PBEsol calculations in CP2K locate the thickness of a film with (010) faces that gives ZnCd3Te4 (Cm) an ionisation energy of 5.387 eV, within 0.010 eV. The setup permits calculations at 4.5, 6.8, 9 and 11.3 Å and at no other settings.

A first calculation at 11.3 Å returns 5.231 eV.

Because the first run sits at an end of the range and falls short, the search continues on the one remaining side. Setting 6.8 Å follows and yields 5.391 eV.

This is close enough to 5.387 eV to meet the tolerance, so no further runs follow.